Calculations with PBE+D3(BJ) in SIESTA were used to determine the biaxial strain in the (0001) plane at which the in-plane stress of La2O3 (P-3m1) reaches -8.22 GPa, within 0.70 GPa. No settings other than -3, -1.5, +1.5 and +3 % were considered in the calculations.

The first run, at +3 %, gives 6.01 GPa. The next run used -1.5 %, which gave -3.64 GPa. This setting was chosen on the side indicated by physics, since more stretching needs more tensile stress and the preceding value was too high. The last two runs, joined by a straight line, place the target at about -3.6 %. At -3 %, the nearest setting available, -7.73 GPa is obtained. The target -8.22 GPa is thereby reached within the tolerance, and no further runs were made.